It was to be determined which of 17 crystals of space group Cm has a transverse speed of sound of 4.714 km/s within 0.100 km/s. Candidates were calculated one after the other using UPET 0.3.1 at the PET-OMat-S level. The mean nearest-neighbour distance of each candidate is known from earlier calculations and is listed below.

| candidate | mean nearest-neighbour distance (Å) |
|---|---|
| Al2Co4SiGe3 | 2.3621 |
| Al3Ga3Bi2N4 | 2.1138 |
| Al4SbAsP2 | 2.4326 |
| Ga4In2As3N3 | 2.1594 |
| CdCu3O4 | 1.9859 |
| K4Na2Al2AsP3 | 2.8138 |
| Al3Ga2InAs5P | 2.4657 |
| Ga4SbAsP2 | 2.4337 |
| Sc4GaB2N7 | 1.8161 |
| AlIn2N3 | 2.0175 |
| Mg3CdTe4 | 2.8256 |
| Al2Ga2InSb5 | 2.7098 |
| Al5GaAs4P2 | 2.4181 |
| TaSi4C5 | 1.9213 |
| Si9C | 2.1878 |
| Ba3SrPb4 | 3.4130 |
| CaCu2SnSe3S | 2.4454 |

In earlier results for crystals of space group Cm, candidates with a larger mean nearest-neighbour distance mostly showed a lower transverse speed of sound. The search is directed accordingly.

For K4Na2Al2AsP3, calculated first, the result was 2.657 km/s. Since the last result was too low, a candidate with a smaller mean nearest-neighbour distance was taken. For AlIn2N3 (2.0175 Å), 3.454 km/s was obtained. A result below the target was obtained, so TaSi4C5 was selected, having a smaller mean nearest-neighbour distance of 1.9213 Å. The calculation gave 4.701 km/s. This crystal is therefore the one that was sought, and the search is ended.